### The strain along [001] under uniaxial stress that gives Si6SnC (P-42m) a chosen volume per atom

Here, PBE calculations in VASP locate the strain along [001] under uniaxial stress that gives Si6SnC (P-42m) a volume per atom of 19.058 Å³ to within 0.010 Å³. Runs are possible at 0, +0.75, +1.5 and +2.25 % only.

The search begins at 0 %, which yields 18.994 Å³.

The current value is too low. It is known that stretching a crystal usually gives it more volume. This points the search to +1.5 %, and the run there gives 19.120 Å³.

By a linear estimate from the last two runs, the target lies at about +0.76 %. At the nearest setting, +0.75 %, the result is 19.056 Å³.

The value falls within the tolerance of the target, which ends the search.